Locating the thickness of a film with (11-20) faces at which TiMoN2 (P-6m2) reached the desired mean nearest-neighbour distance

Calculations with PBE in CP2K 2026.2 were made to find at which thickness of a film with (11-20) faces the mean nearest-neighbour distance of TiMoN2 (P-6m2) would come to 2.042 Å, with a tolerance of 0.004 Å. Calculations could be performed at 4.3, 5.8, 7.2 and 8.7 Å, and at these settings alone.

At 5.8 Å, the first calculation yielded 2.017 Å. The value was too low. Since one run alone did not indicate the direction, a second one followed at 7.2 Å, giving 2.041 Å. The result was therefore close enough to the target of 2.042 Å, and no further runs were made.